## Data for crystals that contain aluminium: locating a given minimum direct gap

The aim is to find which of 12 crystals that contain aluminium has a minimum direct gap of 1.3 eV, to within 0.2 eV. The minimum direct gap is calculated with PBEsol in GPAW 26.7.0, one candidate at a time. All crystal structures were relaxed beforehand with r2SCAN.

Each candidate is listed below together with its mean atomic mass, which is already known.

```
candidate     structure  mean atomic mass (u)
AlN           rock salt                 20.49
AlP            P4_2/mnm                 28.98
Al2SiO5            Cmcm                 20.26
GaAlAs2          Pmn2_1                 61.64
AlGa2InAs4         Amm2                 72.62
Zn2Al3GaO8           Cm                 29.24
Al5InN6              Cm                 27.81
AlGa2InP4         P-42m                 50.64
Al2SiO5            C2/c                 20.26
AlP         zinc blende                 28.98
YScAlN3              Pm                 33.81
InAlSb2             R3m                 96.33
```

Previous work on crystals that contain aluminium shows that a higher mean atomic mass usually goes with a smaller minimum direct gap. Within crystals that contain aluminium, this serves as a guide when choosing which candidate to calculate.

The first calculation, for Al2SiO5 (Cmcm), yields 5.7 eV. Too high, so the search moves to a higher mean atomic mass. AlGa2InAs4, at 72.62 u, yields 0.3 eV. The last two results, taken on a straight line, point to a mean atomic mass of about 62.92 u. Of those still untried, GaAlAs2 (61.64 u) lies closest, and it gives 1.2 eV. This is the crystal sought, as its value is close enough to 1.3 eV.